Here's a search for the strain along [001] under uniaxial stress at which Zr2HfNbO8 (Pmm2) has a density of 7.002 g/cm³ (tolerance 0.008 g/cm³). All runs are MACE-MPA-0, done in MACE 0.3.16. Keep in mind that runs are only possible at -1.6, -0.8, 0, +0.8 and +1.6 %, so the answer has to be one of those settings.

I started at 0 % and got 7.064 g/cm³.

The current value is too high, and stretching a crystal usually lowers its density. That makes +0.8 % the sensible next step. It gave 7.024 g/cm³.

From the last two runs, a linear estimate gives about +1.24 %. The next run is at +1.6 %, the closest setting available, and it gives 6.985 g/cm³.

No setting hits the target here. +0.8 % and +1.6 % are neighbours, and 7.002 g/cm³ lies between their results, but neither lands within the tolerance. The closest is +1.6 %, with 6.985 g/cm³. A straight line between the two results reaches 7.002 g/cm³ at about +1.25 %.